## Finding the biaxial strain in the (100) plane that gives TiWO5 (Cc) a chosen volume per atom

The aim is to find the biaxial strain in the (100) plane giving TiWO5 (Cc) a volume per atom of 11.647 Å³, accurate to 0.020 Å³. Each run is a PET-MAD-S 1.6 calculation in UPET. The runs are restricted to 0, +0.8, +1.6 and +2.4 %. No other settings can be used.

Starting at +2.4 %, the result is 11.803 Å³. The value so far is too high. Since stretching a crystal usually gives it more volume, the next run moves to +0.8 %, which gives 11.520 Å³.

The linear estimate based on the last two results is about +1.52 %, so the next run is at +1.6 %, the nearest available setting. It gives 11.661 Å³. That is close enough to the target of 11.647 Å³, and the search stops after three runs.